# Search over biaxial strain in the (0001) plane for a given mean nearest-neighbour distance of In4Sb3P (P3m1)

The aim is to find the biaxial strain in the (0001) plane at which the mean nearest-neighbour distance of In4Sb3P (P3m1) reaches 2.724 Å, to within 0.002 Å. This is answered with PET-OMAD-S calculations in UPET. Runs may be carried out at -1.6, -0.8, 0, +0.8 and +1.6 %, and at no other settings.

A first calculation at 0 % returns 2.715 Å. It is known that stretching a crystal usually moves its atoms apart. With the present value too low, the search therefore moves to +1.6 %, which returns 2.734 Å.

On a linear estimate from the two most recent runs, the target lies near +0.76 %. A run at +0.8 %, the nearest available setting, gives 2.724 Å. That lies within tolerance of the target of 2.724 Å, and the search stops after three runs.